The workflow calculates the effective electron mass of 12 crystals that contain nitrogen, one at a time. It stops when a result lies within 0.02 mₑ of 0.35 mₑ. The calculations use PBE+D3(BJ) in VASP. The structures used here come from a prior relaxation with PBEsol. Each candidate has a band gap from earlier calculations. These values are collected in the following table.

| candidate | band gap (eV) |
|---|---|
| AlGaInN3 (Cm) | 1.304 |
| NaLiH4N2 (Fdd2) | 2.295 |
| AlBPN (Pmc2_1) | 0.731 |
| CaLi4N2 (I4_1/amd) | 1.408 |
| AlIn4N5 (C2/m) | 0.559 |
| Ge3N4 (P31c) | 2.278 |
| AlBN2 (Pmc2_1) | 4.013 |
| Al6GaBN8 (F-43m) | 3.221 |
| Mg2SiSnN4 (I-4) | 2.157 |
| Al4N3F3 (C2) | 3.028 |
| SiGe4SnN8 (Pm) | 1.912 |
| Ge2SnN4 (Pm) | 1.150 |

Earlier results for crystals that contain nitrogen show that those with a larger band gap mostly have a larger effective electron mass. This guides the choice of candidates.

1. The first candidate is AlIn4N5. Its effective electron mass comes out as 0.11 mₑ.
2. The result lies below the target. The search moves to a larger band gap. The next candidate is SiGe4SnN8, with 1.912 eV. It yields 0.26 mₑ.
3. From the two latest results, a linear estimate puts the target at a band gap of 2.724 eV. The next candidate is Al4N3F3, whose band gap is 3.028 eV. The calculation gives 0.36 mₑ.

The calculation for Al4N3F3 yields 0.36 mₑ, which satisfies the target. No further candidates are needed. The search used three runs.